Reaching a target volume per atom in WMoSe2S2 (P-6m2) by adjusting the biaxial strain in the (0001) plane

The target is a volume per atom of 19.58 Å³ for WMoSe2S2 (P-6m2), with a tolerance of 0.03 Å³. Runs with r2SCAN+D3(BJ)-ATM in the unnamed code are made at different values of the biaxial strain in the (0001) plane until it is met. The accessible settings are limited to -1, -0.5, 0, +0.5 and +1 %.

Starting at 0 %, the calculation returns 19.44 Å³. Because stretching a crystal usually gives it more volume, the search can respond to a value that is too low in a definite way. It continues with +1 %. That run gives 19.74 Å³.

A linear estimate from the last two results points to about +0.47 %. The closest setting that can be used is +0.5 %. It yields 19.59 Å³. The target of 19.58 Å³ is thus met within the tolerance. The search ends after three runs.